Setting the band gap of Si3Sn (P-4m2) by adjusting the biaxial strain in the (001) plane

Question: at which biaxial strain in the (001) plane does the band gap of Si3Sn (P-4m2) reach 0.173 eV, within 0.020 eV? Calculations with r2SCAN in the unnamed code answer it. We can run at -1.6, -0.8, 0, +0.8 and +1.6 % only.

A first run at 0 % yields 0.388 eV. Too high. One run gives no direction, so the second is at +0.8 %, giving 0.488 eV. A straight line through the last two runs reaches the target at about −1.72 %. The nearest available setting, −1.6 %, gives 0.183 eV. The target, 0.173 eV, is reached within tolerance, so the search ends here after three runs.

Below are all runs from this page, in the order they were made.

| strain (%) | band gap (eV) |
|---|---|
| 0 | 0.388 |
| 0.8 | 0.488 |
| −1.6 | 0.183 |